## Volume per atom of WMoN2 (P3m1) as a function of biaxial strain in the (10-10) plane

At which biaxial strain in the (10-10) plane does the volume per atom of WMoN2 (P3m1) come to 11.93 Å³, within 0.02 Å³? Calculations with PET-MAD-S 1.6, performed in UPET, are used to answer this. Calculations are available only at the following settings: -2, -1, 0, +1 and +2 %.

A first calculation at -2 % yields 11.69 Å³. The value so far is too low. Since stretching a crystal usually gives it more volume, the next run uses -1 %, which gives 11.75 Å³. From a straight line through the previous two points, the target should be reached at roughly +2.0 %. The next run, at +2 %, gives 12.04 Å³. A linear estimate from the last two runs places the target near +0.9 %. The run is therefore made at +1 %, the closest available setting, and gives 11.93 Å³. This is within tolerance. The setting +1 %, giving 11.93 Å³, is therefore accepted after four runs.